**Selection of a crystal from crystals that contain lanthanum by its minimum direct gap**

The question is which of 10 crystals that contain lanthanum has a minimum direct gap of 3.41 eV, within 0.10 eV. The minimum direct gap is calculated with PBEsol in Quantum ESPRESSO, one candidate at a time. The formation energy of each candidate is known from earlier calculations. The values are listed below.

```
candidate,structure,formation energy (eV/atom)
La3Ti2N3O4,I-4m2,-2.6244
Li3La2YO6,C2/m,-2.8013
LaSc3B4O12,R32,-3.1307
CsLaTe2,R-3m,-1.4604
La3Y3TaNbO14,P1,-3.4561
LaScO3,C2/c,-3.6053
LaHfNO2,I2_12_12_1,-2.9559
KLaO2,R-3m,-2.7005
LiLaTi2O6,P4/mmm,-3.1155
La2YScO6,P2_1/c,-3.5828
```

Among crystals that contain lanthanum, a higher formation energy mostly goes with a smaller minimum direct gap. Earlier results show this. The search uses it as a guide.

La3Ti2N3O4 is calculated first. It gives 0.94 eV.

The result falls short. The search moves to a lower formation energy. The candidate is LaScO3, at -3.6053 eV/atom. The result is 4.04 eV.

By a straight line through the last two points, the target needs a formation energy of about -3.4060 eV/atom. Of the remaining crystals, La3Y3TaNbO14 is closest with -3.4561 eV/atom. It yields 3.34 eV.

This crystal matches the target of 3.41 eV. The search is complete after three runs.